**Si (P6_3/mmc): finding the pressure that gives the wanted minimum direct gap**

This page records a search for the pressure that brings the minimum direct gap of Si (P6_3/mmc) to 1.187 eV (tolerance 0.010 eV), using revPBE in Elk. Structure relaxation was done earlier with PBEsol, and I kept those structures here. The only settings available for runs are 0, 2, 4 and 8 GPa.

Starting at 0 GPa, I get 1.089 eV. Since the starting setting was already an extreme one and the result was too low, I could only move in one direction. The next run, with 2 GPa, gives 1.144 eV. From a linear estimate over the last two runs, the target should be near 3.6 GPa. The nearest setting I can use is 4 GPa: 1.194 eV. That is within the tolerance, so the search ends here.

I have put every run from the steps above into the following table, in the order they were made.

```
pressure (GPa)  minimum direct gap (eV)
0                                 1.089
2                                 1.144
4                                 1.194
```